Screening of crystals that contain nitrogen for a target density

Among 14 crystals that contain nitrogen, a crystal with a density of 10.954 g/cm³, within 0.080 g/cm³, is sought. Candidates are calculated one after the other with SevenNet-l3i5 in SevenNet.

Known values of the mean atomic mass are available for every candidate, as listed here.

| candidate | structure | mean atomic mass (u) |
|---|---|---|
| YSc2N3 | P2/m | 36.8 |
| Zr2N2O | C2/m | 45.3 |
| Zr2VN3 | Immm | 45.9 |
| GeSn2N4 | I-42d | 52.3 |
| VCr2N3 | R32 | 32.8 |
| Ti3V2CN4 | R3m | 31.4 |
| YSc2Ga2N5 | I-4m2 | 38.8 |
| YSc2InN4 | I-4m2 | 43.7 |
| ScGaInN3 | I4mm | 45.3 |
| HfSi2N4 | Cc | 41.5 |
| HfNbN2 | P-6m2 | 74.9 |
| TiVCN | P4/mmm | 31.2 |
| TiMoCN | P3m1 | 42.5 |
| GeN2 | Pa-3 | 33.5 |

Among crystals that contain nitrogen, a higher mean atomic mass has mostly been found together with a higher density in earlier results. The choice of the next candidate is guided by this.

A first calculation was made for ScGaInN3, giving 6.469 g/cm³. The value is too low. The search moves to a higher mean atomic mass. For HfNbN2, with 74.9 u, the result is 10.899 g/cm³. This crystal is therefore taken to be the one sought, and the search is concluded after two runs.